To answer at which pressure the lattice parameter c of ZrTi5 (P-6m2) reaches 13.623 Å within 0.040 Å, runs with MACE-MPA-0 in MACE are carried out. Within this work, runs are possible at 0, 5, 10 and 20 GPa and at no other settings.

At 0 GPa, the first run yields 14.337 Å. It is known that pressure usually shortens the lattice parameters. With the present value too high, the next run therefore uses 5 GPa, which yields 14.133 Å. A straight line through the last two runs reaches the target at about 17.5 GPa. The nearest available setting is 20 GPa, and it gives 13.621 Å. This is within the tolerance, so the search ends here.

In the table below, the runs described above appear in the order in which they were carried out.

| pressure (GPa) | c (Å) |
|---|---|
| 0 | 14.337 |
| 5 | 14.133 |
| 20 | 13.621 |